**How to search crystals that contain cadmium for a target minimum direct gap**

Among 10 crystals that contain cadmium, we look for one whose minimum direct gap comes to 0.580 eV, allowing 0.090 eV either way. We calculate the minimum direct gap with TPSS in VASP 6.6.1, one crystal at a time. These calculations did not relax the structures themselves. The structures had already been relaxed with PBEsol. The following table gives the mean atomic mass of each candidate. These values are known before the search begins.

```
candidate,mean atomic mass (u)
Cd4Te3Se (R3m),113.9
ZnCdW2O8 (P2),56.1
CsYCdN2 (P-4m2),72.4
Zn3CdTe4 (P-43m),102.4
ZnCdSe2 (P3m1),83.9
CdS (zinc blende),72.2
La2TiCdO6 (Fm-3m),53.4
Zn2CdSe3 (I-4m2),80.0
Cd5Te4Se (R3m),115.1
Sc2CdO4 (spinel),38.0
```

Let us use what is already known about crystals that contain cadmium. For these crystals, earlier results show that a higher mean atomic mass mostly comes with a smaller minimum direct gap, and this helps us decide which candidate to try.

First we take CsYCdN2, for which the minimum direct gap is 1.449 eV. Since the value exceeds the target, the next candidate should have a higher mean atomic mass. The calculation for Zn3CdTe4, whose mean atomic mass is 102.4 u, gives 1.298 eV. To bring the value down, a crystal with a higher mean atomic mass is needed. Cd5Te4Se, with a mean atomic mass of 115.1 u, gives 0.643 eV. That is within the tolerance, which means we have found the crystal we wanted.